**Searching among crystals of three elements for a chosen minimum direct gap**

The aim is to find which of 13 crystals of three elements has a minimum direct gap of 2.79 eV, within 0.09 eV. The minimum direct gap is calculated with RPBE in GPAW, one candidate at a time. All crystals were first relaxed with PBEsol, and the calculations were then performed on the relaxed structures.

The following table lists the candidates together with their known mean atomic mass.

| candidate | structure | mean atomic mass (u) |
|---|---|---|
| In2Si2O7 | C2/m | 36.2 |
| TaNbO5 | P2_1/m | 50.6 |
| SiGeO4 | P2_1/c | 27.5 |
| AlGa2N3 | P6_3mc | 34.7 |
| CdPbTe2 | R3m | 143.7 |
| AlBN2 | Cm | 16.5 |
| CdZnS2 | Cm | 60.5 |
| HfGa4O8 | C2/m | 45.0 |
| Sr2ZnN2 | I4/mmm | 53.7 |
| Si3GeSn2 | Imm2 | 65.7 |
| Cd3TeO6 | P2_1/c | 56.1 |
| Mg2TeS | P3m1 | 52.1 |
| W2MoO9 | Cmmm | 50.6 |

Earlier results for crystals of three elements show that those with a higher mean atomic mass mostly have a smaller minimum direct gap. This trend guides the choice of the next candidate.

For W2MoO9, the first candidate, the result is 1.03 eV.

As the result falls short of the target, we turn to a crystal with a lower mean atomic mass, namely AlBN2 (16.5 u), which yields 2.98 eV.

A straight line through the last two results puts the target at a mean atomic mass of about 19.8 u. Of the crystals left, SiGeO4 comes nearest (27.5 u), and it gives 2.85 eV.

This crystal meets the requirement, and the search is complete after three runs.